# Looking through crystals of space group P2/m for a target maximum zone-centre phonon frequency without LO shift

To find, among 9 crystals of space group P2/m, the one with a maximum zone-centre phonon frequency without LO shift of 192.23 cm⁻¹, within 20.00 cm⁻¹, I calculated the candidates one by one using PET-MAD-S 1.6 in UPET. The table below lists the mean nearest-neighbour distance of each candidate, taken from earlier calculations.

```
candidate	mean nearest-neighbour distance (Å)
NbMo3N4	2.182
Hf3Mo3CN5	2.155
TiRu2WO8	1.941
TaMo3N4	2.188
AgW3	2.683
Ta2NbWSe8	2.550
VMo3N4	2.127
YAl2InN4	2.142
BaSiF6	1.982
```

In earlier results for crystals of space group P2/m, the ones with a larger mean nearest-neighbour distance mostly have a lower maximum zone-centre phonon frequency without LO shift, so I picked candidates with that in mind.

The first candidate was TaMo3N4, with a maximum zone-centre phonon frequency without LO shift of 543.27 cm⁻¹.

To bring the value down, the next candidate needed a larger mean nearest-neighbour distance, so I took Ta2NbWSe8 (2.550 Å), which gave 270.73 cm⁻¹.

A linear estimate from the last two results gives a mean nearest-neighbour distance of roughly 2.654 Å, so I took AgW3, the nearest of those left at 2.683 Å, and got 205.07 cm⁻¹.

That matches 192.23 cm⁻¹, so this crystal is the one the search was after.